The question here is at which biaxial strain in the (0001) plane the volume per atom of Se (P3_221) reaches 23.41 Å³, within 0.06 Å³. I answered it with PBE+D3(BJ) calculations in GPAW 26.7.0. I should say that runs are possible at -3.6, -2.4, -1.2 and 0 % and at nothing in between.

The first setting tried was -1.2 %, and it gave 23.79 Å³. The value so far is too high. Since stretching a crystal usually gives it more volume, the next setting belongs on the side that corrects this, so I tried -2.4 %, which gives 23.38 Å³. That meets the target within the tolerance, so there was no need to go further. In all, the search used two runs. Interpolating between the runs, exactly 23.41 Å³ would be reached at about -2.31 %.